# A crystal with a set electron affinity among films that contain arsenic

Which of 9 films that contain arsenic has an electron affinity of 3.712 eV, within 0.040 eV? The electron affinity is calculated with r2SCAN+D3(BJ) in VASP, one candidate at a time. All calculations use structures previously relaxed with PBEsol. Earlier calculations provide these band gaps for the candidates:

| candidate | crystal structure | film | band gap (eV) |
|---|---|---|---|
| GaInAs2(010) | Cm | 6.2 Å | 0.54 |
| BiAsTeO2(101) | – | 8 Å, As at the surface | 0.95 |
| AlGaAsN(11-20) | R3m | 7.1 Å | 0.71 |
| In3As2N(11-20) | P3m1 | 8.1 Å | 0.75 |
| Ga3SbAs2(100) | I-4m2 | 4.1 Å | 1.19 |
| Al2BAs3(010) | – | 11 Å, As at the surface | 0.80 |
| AlAs(11-20) | wurtzite | 6.0 Å | 1.25 |
| Ga3AsPN(010) | Cm | 7.3 Å | 1.89 |
| Al2InSbAs2(010) | Imm2 | 4.2 Å | 1.25 |

Within films that contain arsenic, earlier results indicate that the electron affinity is mostly smaller where the band gap is larger. This guides which candidate comes next.

1. The first run, on AlAs(11-20), yields 4.447 eV.
2. A larger band gap should lower the result, so Ga3AsPN(010) (1.89 eV) follows and gives 3.700 eV.

With this result, the crystal sought is found after two runs.